The aim is to find, among 12 rhenium-doped crystals, one with a maximum gap near the Fermi level of 0.30 eV, to within 0.07 eV. The maximum gap near the Fermi level is calculated with r2SCAN in the unnamed code, one candidate at a time.

The distance to the site's neighbours of each candidate, from earlier calculations, is listed below.

```
candidate  crystal structure                             defect  mean distance to neighbours (Å)
MgO                rock salt         Re-doped, cell of 54 atoms                           2.1847
InAs             zinc blende         Re-doped, cell of 32 atoms                           2.4055
Ge                   diamond         Re-doped, cell of 32 atoms                           2.4128
InP                 wurtzite         Re-doped, cell of 36 atoms                           2.3136
ZrO2                P4_2/nmc         Re-doped, cell of 48 atoms                           1.9848
ZnS                   P6_3mc         Re-doped, cell of 32 atoms                           2.3049
Ta3N5                   Cmcm         Re-doped, cell of 48 atoms                           2.0724
LiNbO3                   R3c         Re-doped, cell of 70 atoms                           2.0931
MgMn2O8                    –  Re-doped, sheet, cell of 33 atoms                           1.7247
Rb3Cr2Cl9           P6_3/mmc         Re-doped, cell of 28 atoms                           2.3962
ScTaO4                  P2/c         Re-doped, cell of 24 atoms                           1.9752
SiC                   P6_3mc         Re-doped, cell of 32 atoms                           1.9965
```

In rhenium-doped crystals, as earlier results show, a smaller maximum gap near the Fermi level mostly accompanies a larger distance to the site's neighbours. The search uses this as a guide.

The first candidate is Re-doped Ta3N5, with a maximum gap near the Fermi level of 0.77 eV. The last result is too high, so a crystal with a larger distance to the site's neighbours comes next: Re-doped MgO, at 2.1847 Å. It gives 3.40 eV. Re-doped MgO runs against the expected trend and moves away from the target. Other factors besides the distance to the site's neighbours play a part. The search continues. As the value is above the target, Re-doped Ge is chosen next for its larger distance to the site's neighbours of 2.4128 Å. It yields 0.27 eV. Close enough to 0.30 eV, so this crystal is the one looked for.